Which biaxial strain in the (110) plane gives YInF6 (P4/mmm) a minimum direct gap of 5.68 eV, within 0.01 eV? This is found by calculation, with r2SCAN in GPAW 26.7.0. No setting other than -1.5, -0.75, 0, +0.75 and +1.5 % can be run.

At 0 %, the first calculation gives 5.86 eV. Too high. The direction is not yet known, so a second run is made at +1.5 %. It gives 5.68 eV. This lies close enough to the target of 5.68 eV, and the search stops after two runs.